### Which of the oxygen-doped crystals that contain nitrogen has the wanted substitution energy

We look for a crystal among 13 oxygen-doped crystals that contain nitrogen whose substitution energy is -2.83 eV, to within 0.09 eV. Candidates are calculated one by one with PBE in VASP. The table below lists the change in volume per atom of each candidate, taken from earlier calculations.

| candidate | crystal structure | defect | change in volume (%) |
|---|---|---|---|
| Ti3Al2MoN2 | P3m1 | O-doped, cell of 32 atoms | -0.135 |
| Mg2SiGeN4 | Pc | O-doped, cell of 32 atoms | 1.295 |
| Hf5C2N3 | R-3m | O-doped, cell of 30 atoms | 0.221 |
| Al6C3N2 | R-3m | O-doped, cell of 33 atoms | 0.205 |
| TaMoN | P4/nmm | O-doped, cell of 24 atoms | 0.301 |
| ZnGeN2 | P3m1 | O-doped, cell of 36 atoms | 1.113 |
| GaAlN2 | Cm | O-doped, cell of 36 atoms | 1.250 |
| Ta2NbN3 | P-6m2 | O-doped, cell of 24 atoms | 0.208 |
| Sc5AlN6 | C2/m | O-doped, cell of 24 atoms | -0.461 |
| Sc3InN4 | P4/mmm | O-doped, cell of 32 atoms | -0.280 |
| SiGe5N8 | R-3m | O-doped, cell of 28 atoms | 1.522 |
| Ga5InN6 | Cm | O-doped, cell of 36 atoms | 0.837 |
| HfMoCN | P3m1 | O-doped, cell of 36 atoms | 0.193 |

We rely on a trend seen in earlier results for oxygen-doped crystals that contain nitrogen. Those with a larger change in volume per atom mostly have a higher substitution energy. Starting with O-doped SiGe5N8, we obtain -1.04 eV. The result lies above the target, so the search moves to a smaller change in volume per atom. O-doped HfMoCN, at 0.193 %, gives -1.73 eV. The value is too high, which points to a smaller change in volume per atom. The next choice, O-doped Sc5AlN6 at -0.461 %, yields -2.92 eV. That matches the target of -2.83 eV, so this crystal is the one sought.